For HfTi2TaO8 (Pmmm), the aim is a mean nearest-neighbour distance of 1.9961 Å, within 0.0010 Å. The question is what biaxial strain in the (001) plane gets there, and PBEsol calculations in VASP answer it. The search is confined to -1, -0.5, 0, +0.5 and +1 %, as these are the only settings at which runs can be made.

The search opens at -1 %, with a result of 1.9813 Å. The result so far is too low, and physics points the way: stretching a crystal usually moves its atoms apart. Moving accordingly to 0 % gives 1.9956 Å. This lands close enough to the target of 1.9961 Å, and the search stops there.